# Finding the wanted band gap among crystals that contain silicon

You want to know which of 8 crystals that contain silicon comes to a band gap of 3.016 eV, give or take 0.100 eV. I work through them one at a time with revPBE in SIESTA. The table below lists the mean nearest-neighbour distance of each candidate from earlier calculations.

| candidate | structure | mean nearest-neighbour distance (Å) |
|---|---|---|
| Si3GeO8 | R3m | 1.6353 |
| NbSiC2 | P6_3mc | 1.9804 |
| SiPbO3 | R32 | 1.9841 |
| Si2GeC | P3m1 | 2.0763 |
| ZrTaSi4 | Amm2 | 2.5678 |
| CaSiO3 | cubic perovskite | 1.9696 |
| TiPtSi | half-Heusler | 2.5675 |
| ZrNbSi4 | Amm2 | 2.5663 |

I let earlier results for crystals that contain silicon guide the choice. In those, the band gap is mostly smaller where the mean nearest-neighbour distance is larger.

My first calculation is for ZrNbSi4 and gives 0.000 eV. Since the result lies below the target, I pick CaSiO3, whose mean nearest-neighbour distance is smaller at 1.9696 Å. It gives 3.025 eV. That is within the tolerance, so this is the crystal the search was for.